Which pressure gives HfV (WC type) the net spin moment per atom we want?

At which pressure does the net spin moment per atom of HfV (WC type) reach 0.51 μB, within 0.02 μB? I answer this with PBEsol calculations in VASP. Keep in mind that the calculations cover just 0, 5, 10 and 20 GPa. Values in between were not computed.

Starting at 0 GPa, I obtain 0.55 μB.

Because the first setting was already the last one available in its direction, a value that is too high leaves me with one side to search. I pick 10 GPa and obtain 0.46 μB.

A straight line through the last two runs reaches the target at about 4.4 GPa. The nearest setting available is 5 GPa, and it gives 0.51 μB.

That is within the tolerance, which ends the search.